Which of 12 crystals of two elements has a volume per atom of 15.18 Å³, within 0.40 Å³? The volume per atom is calculated with r2SCAN+SOC in the unnamed code for one candidate at a time. The following table gives the known mean atomic mass of each candidate.

| candidate | structure | mean atomic mass (u) |
|---|---|---|
| V4C3 | Cmmm | 34.26 |
| VW2 | I4/mmm | 139.54 |
| ZrTe | WC type | 109.41 |
| LiHf2 | I4/mmm | 121.31 |
| CuAg3 | Cu3Au type | 96.79 |
| WO3 | Pbcn | 57.96 |
| ScCu3 | I4/mmm | 58.90 |
| ZrIr3 | Cu3Au type | 166.97 |
| V5Mo3 | P4/mmm | 67.82 |
| HfTa | Cmmm | 179.72 |
| SnO2 | rutile | 50.24 |
| MoB | I4_1/amd | 53.38 |

For crystals of two elements, earlier results indicate that the volume per atom is mostly larger where the mean atomic mass is higher. The search uses this as a guide.

To begin with, ScCu3 is calculated and yields 13.87 Å³. The value falls short, so the choice falls on a higher mean atomic mass: V5Mo3 (67.82 u) yields 14.03 Å³. Linear estimation from the last two results suggests a mean atomic mass of about 131.93 u. Nearest among those left is VW2, with 139.54 u, which gives 14.92 Å³. The crystal thus meets the target within the tolerance, and the search ended.